# Crystals of space group P4mm that contain carbon: selection by shear modulus

For 10 crystals of space group P4mm that contain carbon, the question is which one reaches a shear modulus of 107.56 GPa within 5.00 GPa. One candidate after another is calculated with MACE-MPA-0, using MACE. Earlier calculations give the formation energy of each candidate, as listed below.

```
candidate    formation energy (eV/atom)
LaB5C                            −0.486
NaTi2AsC                         −0.394
ScMnBC                           −0.289
KTi2PC                           −0.435
HfTiCN                           −1.371
TiMoCN                           −0.768
Cd2Co3Ni3C2                       0.087
Mn6ZnHgCN                        −0.100
YFeBC                            −0.232
TiNbCN                           −1.071
```

Previous results show a trend within crystals of space group P4mm that contain carbon: a higher formation energy mostly goes with a lower shear modulus. The search uses this to choose. As a starting point, NaTi2AsC is calculated, giving a shear modulus of 15.30 GPa. This is too low, so a crystal with a lower formation energy comes next: TiNbCN, whose formation energy is −1.071 eV/atom. It gives 152.73 GPa. According to a linear estimate from the last two results, the target corresponds to a formation energy of about −0.848 eV/atom. The nearest remaining candidate is TiMoCN, at −0.768 eV/atom, which yields 137.89 GPa. Since the result exceeds the target, the next candidate is LaB5C, with a higher formation energy of −0.486 eV/atom. Its result is 109.58 GPa. This crystal is therefore the one sought, and the search ends.